## Dependence of the bulk modulus of SiO2 (rutile) on biaxial strain in the (001) plane

A target bulk modulus of 250 GPa, with a tolerance of 3 GPa, is set for SiO2 (rutile). The required biaxial strain in the (001) plane is located by calculations with PBEsol in Quantum ESPRESSO. Only the settings 0, +0.8, +1.6 and +2.4 % are available for runs.

The first run, at 0 %, gives 293 GPa. +0.8 % was chosen next and gave 272 GPa. It was selected because the first run, made at an extreme setting, gave a value that was too high, which leaves only the settings on one side. A linear estimate from the last two runs places the target at about +1.64 %. The run is made at +1.6 %, the nearest available setting, and gives 251 GPa. The tolerance is met, and the search is concluded after three runs.